**Finding the biaxial strain in the (100) plane that gives AlGaIn2P4 (I-4) a set strain normal to the plane**

The task: find the biaxial strain in the (100) plane that gives AlGaIn2P4 (I-4) a strain normal to the plane of 1.518 %, within 0.200 %. We calculate with PBEsol in VASP. Our data set gives results at -2, -1, +1 and +2 % only.

Run one uses −1 % and yields 1.026 %. Here a crystal that is stretched in a plane usually gets thinner across it. Our result is too low, so −2 % is the sensible next step. It yields 2.037 %. No setting meets the target of 1.518 %. The settings −2 % and −1 % are neighbours, and the target lies between their results. Neither result falls within the tolerance. The closest is −1 %, with 1.026 %. A straight line between the two results reaches 1.518 % at about −1.5 %.